# Matching a chosen ionisation energy within a set of films with (10-10) faces

We want to find, among 12 films with (10-10) faces, one with an ionisation energy of 5.966 eV give or take 0.060 eV. Each candidate is calculated in turn using VASP with LDA. The geometries going into these calculations come from a prior relaxation with PBE.

Each candidate's band gap is known from previous calculations and is listed below.

```
candidate        crystal structure              film  band gap (eV)
AlIn5N6(10-10)                P31m            15.8 Å           0.45
ZnO(10-10)                wurtzite            11.4 Å           0.87
BP(10-10)                 wurtzite             8.3 Å           0.66
GaAs(10-10)               wurtzite            10.6 Å           0.73
SiGe3(10-10)                P6_3mc  13.9 Å, H-capped           0.53
MgZnSe2(10-10)              P6_3mc             3.6 Å           2.30
InSb(10-10)               wurtzite            16.2 Å           0.21
AlN(10-10)                wurtzite             8.1 Å           2.51
GaN(10-10)                wurtzite             8.4 Å           1.44
KAlMo2O8(10-10)              P-3m1             9.7 Å           0.59
InAs(10-10)               wurtzite            15.1 Å           0.25
ScInS3(10-10)             P6_3/mmc            14.4 Å           0.77
```

Among films with (10-10) faces, a larger band gap has mostly gone with a higher ionisation energy in earlier results, and the search uses this to choose candidates.

The first candidate is BP(10-10), and its ionisation energy comes out at 5.344 eV.

That is too low, so we move to a crystal with a larger band gap: GaN(10-10), at 1.44 eV. It gives 5.992 eV.

This is the crystal we were looking for, and the search ends here.